Our goal here: a distance to the site's neighbours of 2.7944 Å for Al4As3P (Pmm2), within 0.0200 Å, by choosing the right share of Al replaced by Pb. All runs are done with r2SCAN in GPAW. The available settings are 0, 6.25, 12.5 and 25 %. Nothing in between can be computed.

At 6.25 %, our first calculation gives 2.7519 Å. We are below the target and do not yet know which way to go, so we also run at 0 %. That gives 2.4514 Å. The result moved the wrong way, so we turn around and run at 12.5 %. This gives 2.7554 Å.

Since the last step went the right way without reaching the target, we try 25 %, further on, which gives 2.7976 Å. This value is close enough to the target, and we stop after four runs. For the record, interpolation between runs gives about 24.05 % for exactly 2.7944 Å.